# Target minimum direct gap: a search among crystals of space group C2/m that contain selenium

The aim is to find, among 10 crystals of space group C2/m that contain selenium, one with a minimum direct gap of 1.4 eV within 0.1 eV. Candidates are calculated one by one using r2SCAN in VASP 6.6.1.

The candidates and their formation energy, as found in earlier calculations, are as follows.

```
candidate   formation energy (eV/atom)
Pb2SeS                         -0.6738
Mg6Te5Se                       -1.0473
TiPtSn2Se8                     -0.6073
HfPtSn2Se8                     -0.6683
LaLuSe3                        -2.0976
CdSn5Se6                       -0.4411
Mg5Te3Se2                      -1.1457
Pb8TeSe7                       -0.6534
ZrPtSn2Se8                     -0.6651
Pb6Te2SeS3                     -0.6011
```

The search draws on a trend seen in earlier results for crystals of space group C2/m that contain selenium, where a higher formation energy mostly comes with a smaller minimum direct gap. We begin with ZrPtSn2Se8, which gives 0.5 eV. The result lies below the target. We therefore move to a lower formation energy and try LaLuSe3 (-2.0976 eV/atom), which gives 1.6 eV. As the value exceeds the target, a crystal with a higher formation energy is chosen next. This is Mg5Te3Se2, at -1.1457 eV/atom, and the result is 1.5 eV. That matches the target within the tolerance, and the search stops.